**Finding the shear strain between [100] and [001] that gives NbSi2 (I4/mmm) a chosen Fermi velocity**

The task is to find the shear strain between [100] and [001] at which the Fermi velocity of NbSi2 (I4/mmm) reaches 7.43 ×10⁵ m/s, within 0.01 ×10⁵ m/s. We answer this with MGGAC calculations in VASP. The crystal structures were relaxed beforehand with r2SCAN, a different method from the one used for these values. The available settings are 0, +2.25, +4.5 and +6.75 %. Calculations at any other setting cannot be requested.

Our first setting is +6.75 %. The result is 7.27 ×10⁵ m/s. The first run used the setting at one end of the available range, and its result was too low. That leaves only the settings on one side, so the workflow moves on to +2.25 %, which gives 7.50 ×10⁵ m/s. From a straight line through the last two points, the target should lie near +3.6 %. The nearest setting we can use is +4.5 %, and it gives 7.43 ×10⁵ m/s. That is close enough to 7.43 ×10⁵ m/s to fall within the tolerance, and the search stops after three runs.